Which of the crystals that contain aluminium has the wanted volume per atom

Which of 12 crystals that contain aluminium has a volume per atom of 10.8 Å³, within 0.6 Å³? The volume per atom is calculated for one candidate at a time with LDA in CP2K.

For each candidate, the mean atomic mass is known in advance, as listed below.

```
candidate	structure	mean atomic mass (u)
AlCo2Si2	P-3m1	40.20
Al2Ge2O5	P-3m1	31.02
Al4Sb3As	Amm2	68.52
AlNi	P2_13	42.84
Ga3AlAs4	R3m	66.98
Zr2AlC	P6_3/mmc	55.36
AlGa3Sb4	P-43m	90.40
Al2Ga3Sb2N3	R3m	54.87
Al3In2BN6	Cm	33.79
AlInS3	R3c	47.60
AlGa2In2P5	I-4m2	55.09
Ti4AlSiC2	P-6m2	33.82
```

Earlier work on crystals that contain aluminium shows a common tendency. Those with the higher mean atomic mass mostly also have the larger volume per atom. The next candidate is chosen with this in mind.

For AlCo2Si2, the first candidate, the calculation yields 11.7 Å³. The next candidate, Ti4AlSiC2, has a lower mean atomic mass of 33.82 u, since the last result was too high. It gives 12.8 Å³. Contrary to the rule of thumb, Ti4AlSiC2 takes the result further from the target. Other factors besides the mean atomic mass must play a part. We go on. Since the value is too high, the next candidate should have a lower mean atomic mass. For Al2Ge2O5 (31.02 u), the result is 10.6 Å³. This meets the target of 10.8 Å³ within the tolerance. The crystal sought has been found after three runs.